Finding the strain along [100] under uniaxial stress that gives TaVCN (Pmm2) a target uniaxial stress

At which strain along [100] under uniaxial stress does the uniaxial stress of TaVCN (Pmm2) reach −5.37 GPa, within 1.00 GPa? We answer this with r2SCAN calculations in VASP 6.6.1. The available settings are -1.5, -0.75, +0.75 and +1.5 %. No other settings can be run.

The first run, at +0.75 %, gives 5.71 GPa. The current result is too high. It is known that more stretching needs more tensile stress. This points to −0.75 %, which gives −5.87 GPa.

The target is met within the tolerance, and the search is complete. For exactly −5.37 GPa, interpolation between runs gives a setting of about −0.685 %.